### Picking a candidate from crystals that contain aluminium by band gap

Among 11 crystals that contain aluminium, we want one whose band gap is 6.1 eV, within 0.2 eV. The band gap is calculated for each candidate in turn, with HSE06@PBE in GPAW 26.7.0. All structures used here come from an earlier relaxation with r2SCAN.

The table gives the mean atomic mass of each candidate, which is known in advance.

| candidate | mean atomic mass (u) |
|---|---|
| Al2O3 (C2/m) | 20 |
| Al3GaIn2Sb6 (Cm) | 93 |
| AlGaIn6Se8 (Amm2) | 89 |
| InAlN2 (C2/m) | 42 |
| Al2Ga3InN6 (R3) | 38 |
| AlGa2InAs4 (Cm) | 73 |
| Al2GaBSb4 (Cm) | 78 |
| SrHfAl2O6 (R32) | 42 |
| AlGa2N3 (P3m1) | 35 |
| AlAgTe2 (I-42d) | 98 |
| Al2CdSe4 (I-4) | 69 |

Earlier results for crystals that contain aluminium show that a higher mean atomic mass mostly goes with a smaller band gap. We use that to guide the choice.

Starting with AlGaIn6Se8, we get a band gap of 0.9 eV.

That is too low, so we move to a crystal with a lower mean atomic mass: Al2O3, at 20 u. It gives 6.6 eV.

A straight line through the last two results puts the target at a mean atomic mass of about 26 u. Of the crystals left, AlGa2N3 comes nearest, at 35 u, and it gives 3.6 eV.

Closing note on this search. The results so far, read together with the guiding rule, put the mean atomic mass of the wanted crystal between 20 u and 35 u. Among the candidates not yet tried, none has a mean atomic mass in that range. Nearest so far: 6.6 eV, for Al2O3.